# Finding the pressure at which TaSO (Pmn2_1) reaches a given volume per atom

In this exercise, the pressure is varied until the volume per atom of TaSO (Pmn2_1) equals 15.0 Å³ within 0.1 Å³. The values are calculated with PET-OMat-S using UPET. The admissible settings for a run are 0, 1.5, 3 and 6 GPa. No other values can be treated.

Starting at 0 GPa, we obtain 15.8 Å³. As the value found so far is too high and pressure lowers the volume per atom, the search continues with 3 GPa. The result at this setting is 15.3 Å³. A straight line through the last two runs reaches the target at about 4.8 GPa. The nearest available setting is 6 GPa, which gives 15.0 Å³. This value is close enough to 15.0 Å³, and the search is complete after three runs.